The target was a volume per atom of 12.09 Å³, within 0.05 Å³, for BaLiF3 (cubic perovskite), to be reached by choosing the pressure. The calculations were done with PBEsol in VASP. The settings open to the runs were limited to 0, 2, 4, 6 and 8 GPa.

A first run was made at 0 GPa, giving 12.37 Å³. At this point the result was too high. It is known that pressure lowers the volume per atom, so the search moved to 4 GPa. This gave 11.83 Å³.

From the last two runs, a linear estimate placed the target near 2.1 GPa. The closest setting that could be used was 2 GPa, where the value was 12.08 Å³. Since this lay within the tolerance, the search was complete.